## Dependence of the minimum direct gap of SiO2 (P4_12_12) on thickness of a film with (001) faces

At which thickness of a film with (001) faces does SiO2 (P4_12_12) reach a minimum direct gap of 3.619 eV, within 0.008 eV? This is determined by calculations with PBE in VASP 6.6.1. Runs exist for 7.1, 8.8, 10.6 and 12.4 Å only. Other settings are not covered.

At 12.4 Å, the first calculation yields 3.705 eV. 8.8 Å is run second. The first run used an extreme setting and gave too high a value, which leaves only settings on one side. The value for 8.8 Å is 3.620 eV. This is within the tolerance, and the search ends.